Locating a crystal with a given formation energy among crystals that contain cadmium

Here, 15 crystals that contain cadmium are candidates. One of them should have a formation energy of -0.962 eV/atom, within 0.050 eV/atom. The candidates are calculated one by one with LDA, using CP2K 2026.2. The mean nearest-neighbour distance of each candidate is known from earlier calculations. The values are listed below.

```
candidate    structure  mean nearest-neighbour distance (Å)
ZnCd4Se2S3        Imm2                                2.453
MgCd2S3           Imm2                                2.465
Cd2Hg2Te3Se         Pm                                2.711
CdSiH2O4            Pm                                1.385
CdSe         rock salt                                2.796
In2CdSnO6        P-6m2                                2.060
CaCdHg6S8        P-42m                                2.530
Zn2Cd2SeS3        P3m1                                2.386
Cd2Ag2AsPO8       Amm2                                1.796
CdSnI4            C2/m                                3.010
CaZn6CdS8        P-42m                                2.349
ZnCdTe2           P3m1                                2.661
CdSnTe2           R-3m                                3.030
Zn3CdTe2Se2       P3m1                                2.517
MgCdCl4           P2/c                                2.527
```

Earlier results are available for crystals that contain cadmium. They show that those with a larger mean nearest-neighbour distance mostly have a higher formation energy, and the candidates are chosen accordingly. For Cd2Ag2AsPO8, taken first, a formation energy of -1.380 eV/atom is found. The value is too low. The next candidate, In2CdSnO6, has a larger mean nearest-neighbour distance (2.060 Å). For it, -1.474 eV/atom is obtained. The result for In2CdSnO6 does not follow the rule of thumb. It is further from the target. More than the mean nearest-neighbour distance must matter. The search continues. As the result falls short of the target, we turn to a crystal with a larger mean nearest-neighbour distance, namely MgCd2S3 (2.465 Å), which yields -0.926 eV/atom. The target of -0.962 eV/atom is met by this crystal. The search stops here.